# Finding a crystal of the desired density among crystals that contain titanium

In this section, 14 crystals that contain titanium were searched for one with a density of 5.8 g/cm³ to within 0.2 g/cm³. The runs were made one after another with vdW-DF-C09 in SIESTA. Before the search, the mean atomic mass of every candidate was available. These values are listed in the table that follows.

\begin{tabular}{lrr}
\hline
candidate & structure & mean atomic mass (u) \\
\hline
CdTiO3 & I4/mcm & 41.65 \\
HfTiPb2O6 & P4/mmm & 73.68 \\
TiMoN2 & P-6m2 & 42.96 \\
Sr2HfTiO6 & C2/m & 49.76 \\
Mg2HfTiO6 & Fm-3m & 37.10 \\
TiNbGe2 & Cmmm & 71.51 \\
TiWN & Cm & 81.90 \\
TiSnPb2O6 & P4mm & 67.70 \\
Ti5AlSiC3 & R3m & 33.04 \\
TiAg & P4/nmm & 77.87 \\
TiSiN2O & Cc & 23.99 \\
TiAl4Co2Pt & Amm2 & 58.59 \\
PbTiO3 & cubic perovskite & 60.61 \\
TiC & zinc blende & 29.94 \\
\hline
\end{tabular}

Earlier results for crystals that contain titanium had shown that those with a higher mean atomic mass mostly had a higher density, and this guided the choice. The first crystal calculated was CdTiO3. Its density came out at 6.3 g/cm³. Too high a value led to Ti5AlSiC3, whose mean atomic mass of 33.04 u was lower. The calculation gave 4.3 g/cm³. A straight line through the two most recent results met the target at a mean atomic mass of about 39.50 u. Since Mg2HfTiO6 came nearest with 37.10 u, it was taken next and gave 5.1 g/cm³. The search ended without a match. Taken together with the rule that had guided it, the results indicated that the desired crystal would have its mean atomic mass between 37.10 u and 41.65 u, yet none of the candidates still untried fell within that range. The nearest value obtained was that of CdTiO3, at 6.3 g/cm³.